## Setting the volume per atom of HfN (rock salt) by varying the share of Hf replaced by Zr

Calculations with r2SCAN in the unnamed code are used to find the share of Hf replaced by Zr at which the volume per atom of HfN (rock salt) equals 12.059 Å³ within 0.020 Å³. The choice is limited to 0, 25, 50, 75 and 100 %, since calculations are possible at these settings and at no others.

First, 0 %: the run gives 11.583 Å³.
The first run used the setting at one end of the range, and its result was too low. Only settings on one side remain, so the next run used 50 %, which gave 11.818 Å³.
The last step went the right way but not far enough, so 75 % comes next. It gives 11.937 Å³.
The step helped but fell short. Further on, at 100 %, the result is 12.055 Å³.
That result is within the tolerance, and the search stops after four runs.